The electron affinity of K2PtH4 (I4/mmm) is to reach 2.55 eV, within 0.03 eV, by a suitable choice of thickness of a film with (100) faces. Calculations with LDA in SIESTA 5.4.2 find it. The geometries come from an earlier relaxation with another method, PBEsol. We may compute the crystal at 5.7, 8.5, 11.4 and 14.2 Å and at no other setting.

Run 1, at 14.2 Å, gives 2.68 eV. Since the first run sat at the end of the range and came out too high, the search can move in one direction only. Step: 11.4 Å, giving 2.54 eV. This lies within the tolerance, so the search ends after two runs.